Using r2SCAN in GPAW 26.7.0, we calculate the minimum direct gap of Cd6TeSe3S2 (Pm) at several settings of the strain along [001] under uniaxial stress, looking for the one that gives 0.767 eV within 0.006 eV. Runs are available at -1.6, -0.8, 0, +0.8 and +1.6 % and at no other settings.

The first run, at 0 %, gives 0.801 eV. The value is above the target, but a single run does not show the direction. A second run at -0.8 % gives 0.829 eV. The straight line through our last two points crosses the target near +0.97 %. Running at +0.8 %, the closest setting, gives 0.771 eV. That result is close enough to 0.767 eV, and we can stop.